At which strain along [0001] under uniaxial stress does the mean nearest-neighbour distance of AlGa2InAs4 (R3m) reach 2.4669 Å, within 0.0020 Å? Calculations with PBE+D4 in CP2K answer this. Calculations can be done for -3, -2, -1 and 0 % and for no other setting.

We start at 0 %. The result is 2.4800 Å. So far the result is too high. Since stretching a crystal usually moves its atoms apart, the next run uses −1 %. The result is 2.4713 Å. The value moved toward the target but did not reach it. A run further on, at −3 %, gives 2.4536 Å. The results at −3 % and −1 % bracket the target. So we try −2 %, which lies between them. The result is 2.4627 Å. No setting meets the target. The results for the neighbours −2 % and −1 % bracket 2.4669 Å, but both miss the tolerance. The nearest is −2 %, at 2.4627 Å. Linear interpolation puts the target near −1.5 %.